# The effective hole mass across crystals of space group R3m and the search for a chosen value

The question addressed here is which of 9 crystals of space group R3m has an effective hole mass of 0.154 mₑ, within 0.020 mₑ. The effective hole mass is calculated with PBEsol in VASP for one candidate at a time. The band gap of each candidate, known from earlier calculations, is listed in the following table.

\begin{tabular}{lr}
\hline
candidate & band gap (eV) \\
\hline
Mg3Zn4HgS8 & 1.753 \\
LiSbSO & 1.418 \\
B5As4P & 0.988 \\
Cd5Se4S & 0.498 \\
BeHgS2 & 0.827 \\
ScAgSeS & 0.964 \\
Pb5Se4S & 0.537 \\
TiSnPb2O6 & 2.572 \\
MgPb3Te2Se2 & 0.415 \\
\hline
\end{tabular}

Among crystals of space group R3m, a larger band gap has mostly gone together with a larger effective hole mass in earlier results, which provides a guide for the search. The search begins with B5As4P, whose effective hole mass comes out as 0.242 mₑ. With the value too high, the next choice is BeHgS2, which has a smaller band gap of 0.827 eV and gives 0.332 mₑ. The outcome for BeHgS2 goes against the rule of thumb, since it lies further from the target, and so the band gap cannot be all that matters. The search carries on. Because the value exceeds the target, MgPb3Te2Se2 is tried next, since its band gap of 0.415 eV is smaller. It returns 0.145 mₑ. This crystal thus meets the target of 0.154 mₑ, which concludes the search.